# Searching among films that contain indium for a chosen surface energy

Among 13 films that contain indium, the aim is one with a surface energy of 1.15 J/m², give or take 0.03 J/m². The surface energy is calculated with SevenNet-0 in SevenNet 0.13.0 for one candidate after another. As a starting point, here is the mean nearest-neighbour distance of each candidate from earlier calculations.

```
candidate         crystal structure    film  mean nearest-neighbour distance (Å)
InTe(001)                 rock salt  15.7 Å                                 3.05
YScAlInN4(010)                   Cm   5.3 Å                                 1.97
ScInSe2(11-20)                  R3m   9.6 Å                                 2.72
InN(10-10)                 wurtzite  12.3 Å                                 2.14
In2SbP(11-20)                   R3m   8.8 Å                                 2.65
In2NiAgPd(11-20)               P3m1   6.5 Å                                 2.66
In2Ni3Bi2(001)                 C2/m  15.4 Å                                 2.60
YScInN3(110)                   I4mm   4.7 Å                                 2.22
In2O3(010)                     Pbcn  11.1 Å                                 2.14
GaIn2P3(100)                  I-4m2   8.2 Å                                 2.46
AlIn2As2N(100)                 Imm2   5.8 Å                                 2.29
AlInSbP(11-20)                 P3m1   4.3 Å                                 2.48
In2Si2O7(110)                  C2/m  15.6 Å                                 1.73
```

For films that contain indium, earlier calculations suggest that the surface energy is mostly lower when the mean nearest-neighbour distance is larger. The choice of candidates follows that trend.

First up is In2Ni3Bi2(001), with a result of 0.56 J/m². To bring the value up, a crystal with a smaller mean nearest-neighbour distance is chosen: YScAlInN4(010), at 1.97 Å. It gives 1.13 J/m². This is the crystal the search was looking for, found after two runs.